# Selecting one of the point defects in crystals that contain silicon by its substitution energy

Among 9 point defects in crystals that contain silicon, I searched for one whose substitution energy equals 2.268 eV to within 0.100 eV, using PBEsol calculations in VASP 6.6.1, one candidate at a time. For reference, the candidates and their change in volume per atom, known from earlier calculations, are:

```json
[
  {"candidate": "ZnCuAgSiTe4", "crystal structure": "I-4", "defect": "Ge-doped, cell of 32 atoms", "change in volume (%)": 0.64},
  {"candidate": "NiSi3P4", "crystal structure": "Fmm2", "defect": "Tl-doped, +0.75% biaxial strain in the (110) plane, cell of 32 atoms", "change in volume (%)": 1.41},
  {"candidate": "Si6Ge5Sn", "crystal structure": "P3m1", "defect": "Co-doped, cell of 36 atoms", "change in volume (%)": -0.97},
  {"candidate": "GeSiC2", "crystal structure": "P-4m2", "defect": "As-doped, cell of 32 atoms", "change in volume (%)": 4.57},
  {"candidate": "TiVSi4", "crystal structure": "P2_1/m", "defect": "Cr-doped, cell of 24 atoms", "change in volume (%)": -0.86},
  {"candidate": "LiSiNO", "crystal structure": "Pca2_1", "defect": "Mn-doped, cell of 32 atoms", "change in volume (%)": 0.87},
  {"candidate": "NiSi2", "crystal structure": "Immm", "defect": "Zn-doped, +2% biaxial strain in the (110) plane, cell of 24 atoms", "change in volume (%)": -0.12},
  {"candidate": "ZrSiS", "crystal structure": "P4/nmm", "defect": "Ti-doped, −2.4% biaxial strain in the (001) plane, cell of 24 atoms", "change in volume (%)": -0.86},
  {"candidate": "TiSiC2", "crystal structure": "R3m", "defect": "B-doped, cell of 28 atoms", "change in volume (%)": 1.05}
]
```

To choose among the candidates, I relied on earlier results for point defects in crystals that contain silicon: in these, the substitution energy is mostly higher where the change in volume per atom is larger. The first candidate is Ti-doped ZrSiS, whose substitution energy comes out as 0.736 eV. Because this is too low, I picked B-doped TiSiC2 next, with a larger change in volume per atom (1.05 %). The calculation yields 2.326 eV. That is within the tolerance of the target, and I stopped the search at this crystal.